The question here is which share of Se replaced by S brings the mean nearest-neighbour distance of BiSbTeSe2 (P2/m) to 2.782 Å within 0.003 Å. It is answered with PET-MAD-S 1.6+D3(BJ) calculations in UPET 0.3.1. At settings other than 0, 25, 50, 75 and 100 %, no runs could be done.

The search begins at 25 %, and the result there is 2.846 Å.

Too high so far, and with only one run the direction is not known. A second run at 75 % gives 2.789 Å.

Going in the same direction, the next run is at 100 %, since the last step was not large enough. The result is 2.781 Å.

The result lies close enough to 2.782 Å to count as a match, and the search stopped here.